Finding the share of Au replaced by Ag that gives CdAuSb (half-Heusler) the wanted volume per atom

Task: find the share of Au replaced by Ag at which the volume per atom of CdAuSb (half-Heusler) reaches 24.877 Å³, within 0.007 Å³. We answer this with PBE calculations in VASP 6.6.1. You can run the calculation at 0, 25, 50, 75 and 100 %, but at no other setting.

First we calculate at 75 %. This gives 24.890 Å³. The value is too high. We do not yet know the direction. A second run at 50 % gives 24.854 Å³. The closest result is 24.890 Å³, from 75 %. It is still outside the tolerance. The target 24.877 Å³ lies between the results for the neighbours 50 % and 75 %. A straight line between these results crosses the target at about 66 %.